At which biaxial strain in the (0001) plane does Pt2Si3 (P6_3/mmc) have a density of 9.60 g/cm³, to within 0.02 g/cm³? We address this with PBE calculations in VASP. Only the settings -1.6, -0.8, 0, +0.8 and +1.6 % were available for the runs.

Run one is at 0 %, with a result of 9.70 g/cm³. The result so far is too high. It is known that stretching a crystal usually lowers its density. The next run therefore uses +0.8 %. It gives 9.59 g/cm³. The result falls within the tolerance. In total, the search took two runs.